Searching among crystals that contain yttrium for a target effective hole mass

Using PBEsol in VASP, we compute the effective hole mass of 9 crystals that contain yttrium one by one until a candidate reaches 0.8 mₑ within 0.1 mₑ.

The following table collects the band gap of each candidate as obtained in earlier calculations.

| candidate | band gap (eV) |
|---|---|
| YAl4N5 (Immm) | 1.47 |
| LaLuYScO6 (R3) | 3.90 |
| YScH6O6 (P-6) | 4.03 |
| YSc2AlGaN5 (Cm) | 0.82 |
| YScAlInN4 (P2/m) | 1.40 |
| LuYTaNbO8 (P2) | 3.54 |
| Y3AlInN5 (Imm2) | 0.82 |
| YAlB2N4 (P3m1) | 0.97 |
| YSc3Si6N8O6 (Cm) | 2.45 |

Earlier results for crystals that contain yttrium show that those with a larger band gap mostly have a larger effective hole mass, and this guides the choice of candidates.

1. YSc3Si6N8O6 comes first, with a calculated effective hole mass of 1.7 mₑ.
2. Since the result is too high, the next candidate has a smaller band gap. YSc2AlGaN5 (0.82 eV) gives 0.5 mₑ.
3. A linear estimate from the last two results places the target near a band gap of 1.23 eV. The nearest remaining candidate, YScAlInN4 with 1.40 eV, yields 0.8 mₑ.

This crystal is therefore the one we look for, and the search ends.